Tuning the in-plane stress of Ti3Co3Si2Ge (P-6) through the biaxial strain in the (0001) plane

To find the biaxial strain in the (0001) plane that gives Ti3Co3Si2Ge (P-6) an in-plane stress of -6.602 GPa (within 0.500 GPa), I ran VASP with PBEsol at several settings. Keep in mind that the settings are limited to -2, -1, +1 and +2 %.

At +2 %, the result was 3.863 GPa. So far the value is too high. Since more stretching needs more tensile stress, the next setting should be -1 %. It gives -3.078 GPa.

A linear estimate from the last two runs puts the target near -2.5 %. I used -2 %, the closest setting available. The result was -6.551 GPa. This lies within the tolerance of the target. The search took three runs.